## Finding a crystal with a wanted density among crystals of two elements

The question is which of 11 crystals of two elements has a density of 2.7 g/cm³, within 0.3 g/cm³. We calculate the density with PBEsol in VASP 6.6.1, one candidate at a time. To guide the choice, the table gives the mean atomic mass of every candidate, which we already have.

| candidate | structure | mean atomic mass (u) |
|---|---|---|
| IrRu3 | P6_3/mmc | 123.86 |
| HfC | P6_3/mmc | 95.25 |
| HfS2 | rutile | 80.87 |
| GeO2 | Fd-3m | 34.88 |
| BaZn | R-3m | 101.36 |
| YAg2 | I4/mmm | 101.55 |
| OsMo3 | Pm-3n | 119.52 |
| NbSi2 | P6/mmm | 49.69 |
| Cs2Se3 | Cmc2_1 | 100.55 |
| NbNi | WC type | 75.80 |
| Zr5Te4 | I4/m | 107.39 |

Among crystals of two elements, a higher mean atomic mass has mostly gone together with a higher density in earlier results. That trend helps decide which candidate to try next.

A first run for HfS2 yields 6.1 g/cm³. The target lies lower, so we went to a crystal with a lower mean atomic mass: NbSi2, at 49.69 u, which gives 5.7 g/cm³. The result is above the target, which points to a crystal with a lower mean atomic mass. Next is GeO2 (34.88 u), giving 2.8 g/cm³. With this value inside the tolerance, the search is complete and this crystal is the answer.